Crystals that contain lithium screened for a prescribed maximum zone-centre phonon frequency without LO shift

The aim is to identify which of 12 crystals that contain lithium has a maximum zone-centre phonon frequency without LO shift of 368 cm⁻¹ within 20 cm⁻¹. Candidates are calculated one after another with MACE-MPA-0 in MACE. The volume per atom of each candidate, known from earlier calculations, is listed below.

```
candidate      structure  volume per atom (Å³)
Li2NbFe3O8          R-3m                11.576
SrLi4N2         I4_1/amd                13.918
Li6S2ICl          P4/mmm                20.509
Li2ZrF6            P-31m                11.829
LiSnPb          P6_3/mmc                26.955
Li2Nb2CdO7        I4/mmm                12.327
Li2S        antifluorite                15.680
LiCdSn          P6_3/mmc                22.758
LiClO3            P2_1/m                13.368
CsLiBi2O6             R3                15.692
Li2MnSnS4          I-42m                22.080
LiAu2Pt             P2/m                16.465
```

Among crystals that contain lithium, earlier results show that the maximum zone-centre phonon frequency without LO shift is mostly lower where the volume per atom is larger. The candidates are chosen with this in mind.

The search starts with SrLi4N2, which gives 695 cm⁻¹. This result is above the target, so a crystal with a larger volume per atom is taken next: Li6S2ICl, whose volume per atom is 20.509 Å³. It gives 577 cm⁻¹. The last result exceeds the target. A candidate with a larger volume per atom is therefore calculated: LiSnPb (26.955 Å³), which yields 191 cm⁻¹. From the last two results, a linear estimate points to a volume per atom of roughly 23.999 Å³. Among those left, LiCdSn is closest with 22.758 Å³. It returns 229 cm⁻¹. This result is below the target, so a crystal with a smaller volume per atom is taken next: Li2MnSnS4, whose volume per atom is 22.080 Å³. It gives 372 cm⁻¹. The target is thereby met within the tolerance, and this crystal is taken as the one looked for.